For Si2GeN4 (Pm), the aim is to find the biaxial strain in the (001) plane at which the density comes to 3.65 g/cm³, within 0.01 g/cm³, using GFN1-xTB calculations in tblite 0.8.0. Within this work, runs are possible at -0.8, 0, +0.8 and +1.6 % and at no other settings.

First, 0 % is tried, giving 3.72 g/cm³. It is known that stretching a crystal usually lowers its density. With the present value too high, the next run therefore uses +1.6 %, which yields 3.65 g/cm³. This is within the tolerance, so the search ends here.